### Search over biaxial strain in the (010) plane for a set volume per atom in MgZn5O6 (C222)

Question: which biaxial strain in the (010) plane brings the volume per atom of MgZn5O6 (C222) to 11.85 Å³, within 0.01 Å³? Method: r2SCAN in VASP 6.6.1. No setting other than -1.6, -0.8, 0, +0.8 and +1.6 % is open for a run.

First run: 11.93 Å³ at +1.6 %. A value that is too high calls for a change of setting. It is known that stretching a crystal usually gives it more volume. This points to 0 %. With 0 %, the value is 11.85 Å³. That meets the target. The answer is 0 %, with 11.85 Å³.